TaNb2VO10 (Pm): setting the density by pressure

This section looks for the pressure that brings the density of TaNb2VO10 (Pm) to 5.63 g/cm³ within 0.03 g/cm³. Each run is a PET-OMAD-S calculation in UPET 0.3.1. Calculations are limited to this set: 0, 1.5, 3, 4.5 and 6 GPa.

The first setting is 0 GPa, which gives 5.21 g/cm³. It helps to remember that pressure raises the density. Our value is too low, so 3 GPa is the next setting on the right side, and it gives 5.48 g/cm³. From the last two runs, a linear estimate puts the target at roughly 4.7 GPa. We run at 4.5 GPa, as close as we can get, and obtain 5.62 g/cm³. This value is close enough to the target, and we stop after three runs.